The question is which pressure brings the mean nearest-neighbour distance of PtIr (C2/m) to 2.7014 Å within 0.0005 Å. It is answered by runs with CHGNet 0.3.0 in the chgnet package. The available settings are limited to 0, 2, 4, 6 and 8 GPa.

At 0 GPa, the first calculation gives 2.7070 Å. So far the value is too high. It is known that pressure usually brings the atoms closer together. This points to 2 GPa as the next setting. The result is 2.7054 Å.

That moved toward the target but stopped short. A run further on, at 6 GPa, gives 2.6982 Å. Joined by a straight line, the last two runs reach the target at about 4.2 GPa. So the next run is at 4 GPa, the nearest setting available. It gives 2.7013 Å. The result is close enough to the target. No further runs are needed.

The runs, in the order in which they were made, are as follows.

| pressure (GPa) | mean nearest-neighbour distance (Å) |
|---|---|
| 0 | 2.7070 |
| 2 | 2.7054 |
| 6 | 2.6982 |
| 4 | 2.7013 |